Calculations with PBE+D3(BJ) in VASP 6.6.1 are used to locate the biaxial strain in the (10-10) plane at which the in-plane stress of Te (P3_221) equals -1.456 GPa to within 0.100 GPa. Runs are available only at -2, -1, +1 and +2 %.

The search starts at -1 %, where the value is -0.686 GPa. Because more stretching needs more tensile stress, a value that is too high calls for a move toward -2 %. That run gives -1.387 GPa. The search is complete after two runs, since this value is within the tolerance.